The task: find the strain along [110] under uniaxial stress that gives GaN (zinc blende) a uniaxial stress of -2.3 GPa, within 0.4 GPa. We calculate with PBEsol in ABINIT. Only a fixed set of settings is available: -1.6, -0.8, +0.8 and +1.6 %.

The first run, at +1.6 %, gives 4.3 GPa.

Here more stretching needs more tensile stress. Our result is too high, so -0.8 % is the sensible next step. It yields -2.3 GPa. That is close enough to -2.3 GPa, and we stop here after two runs.